The aim here is to find the biaxial strain in the (0001) plane at which MoN2 (P-6m2) has a mean nearest-neighbour distance of 1.625 Å, to within 0.001 Å, using PBEsol in Quantum ESPRESSO 7.5. The choice is restricted to the settings 0, +0.75, +1.5 and +2.25 %, since runs are possible at these values only.

A first calculation at 0 % yields 1.621 Å. So far the value is too low. Since stretching a crystal usually moves its atoms apart, the next run moves to the side that this points to, with +1.5 %, and gives 1.628 Å. A linear estimate from the last two results puts the target near +0.86 %. We therefore run at +0.75 %, the closest available setting, and obtain 1.625 Å. With 1.625 Å at +0.75 %, the target of 1.625 Å is reached, after three runs.